Which of 13 crystals of three elements has a band gap of 2.372 eV, within 0.200 eV? We answer this by calculating one candidate at a time with PBE+D3(BJ) in Quantum ESPRESSO. All structures come from a preceding relaxation carried out with PBEsol. We already know the mean atomic mass of all candidates, as listed here.

| candidate | mean atomic mass (u) |
|---|---|
| AlInO3 (P6_3/mmc) | 38.0 |
| SiGeO4 (P-42_1m) | 27.5 |
| In4Ag3Bi (Pm) | 124.0 |
| In2PN (P-4m2) | 68.7 |
| AlGaO3 (R3c) | 28.9 |
| GaInN2 (Pmc2_1) | 53.1 |
| MgZn3S4 (Pm-3m) | 43.6 |
| Al2InP3 (P3m1) | 43.6 |
| KBrO3 (R3m) | 33.4 |
| KIO3 (R3m) | 42.8 |
| HgPbF3 (R3c) | 93.0 |
| Si3GeO8 (C2) | 23.7 |
| Cu2IN (C2) | 67.0 |

Previous results for crystals of three elements suggest a rule we can use here: a higher mean atomic mass mostly comes with a smaller band gap. We pick candidates accordingly.

We begin with Si3GeO8. Result: 4.853 eV.

Since we are above the target, we move to a higher mean atomic mass. Cu2IN, at 67.0 u, gives 0.000 eV.

Too low. The next candidate should have a lower mean atomic mass, so we take SiGeO4, whose mean atomic mass is 27.5 u. Result: 3.049 eV.

The last two results, on a straight line, point to a mean atomic mass of roughly 36.3 u. Among those left, AlInO3 is closest (38.0 u). Result: 2.389 eV.

Hence this crystal is the one we set out to find, and the search ends.